## Locating a crystal with a chosen electron affinity among films with (001) faces

We searched 8 films with (001) faces for an electron affinity of 5.247 eV (within 0.100 eV). The electron affinity of each candidate was computed in turn with PBEsol in CP2K 2026.2. Each candidate's band gap is already available from earlier calculations, and we list these values here.

| candidate | crystal structure | film | band gap (eV) |
|---|---|---|---|
| Sr3Zn2S5(001) | – | 15 Å, Zn at the surface | 0.232 |
| Si(001) | diamond | 5.4 Å, H-capped | 2.058 |
| Ba2SnO4(001) | – | 13 Å, Ba at the surface | 2.299 |
| SrS(001) | – | 15 Å, Sr at the surface | 2.265 |
| Zr2Hf3O10(001) | – | 8 Å, Zr at the surface | 3.057 |
| TaCuS3(001) | Pnma | 11.7 Å | 0.317 |
| Al2SiO5(001) | Cmcm | 4.5 Å | 2.834 |
| LaNbO4(001) | I4_1/a | 11.5 Å | 3.874 |

We are guided by earlier results for films with (001) faces, in which a larger band gap mostly came with a smaller electron affinity.

First in line is Al2SiO5(001). Its electron affinity is 2.483 eV. This is too low, so we turn to a crystal with a smaller band gap: Sr3Zn2S5(001), whose band gap is 0.232 eV. It gives 6.345 eV. The value lies above the target, so we move to TaCuS3(001), whose larger band gap of 0.317 eV should help. It gives 5.291 eV. This meets the target of 5.247 eV within the tolerance, so the search ends with this crystal.